## Finding the strain along [0001] under uniaxial stress that gives ZrTaNb2N4 (P-6m2) a chosen uniaxial stress

The question here is at which strain along [0001] under uniaxial stress the uniaxial stress of ZrTaNb2N4 (P-6m2) reaches 14.752 GPa, to within 2.000 GPa. We answer it with PET-MAD-S 1.6 calculations in UPET 0.3.1. Any answer must be taken from the settings that can actually be run, which are -3, -1.5, +1.5 and +3 %.

A first calculation at −3 % yields −16.197 GPa. So far the result is too low, and we know that more stretching needs more tensile stress. That points to −1.5 % as the next setting. It gives −7.879 GPa. Drawing a straight line through the last two results puts the target at roughly +2.6 %. We therefore run at +3 %, the closest setting available, and get 15.390 GPa. That is within the tolerance, and the search is complete.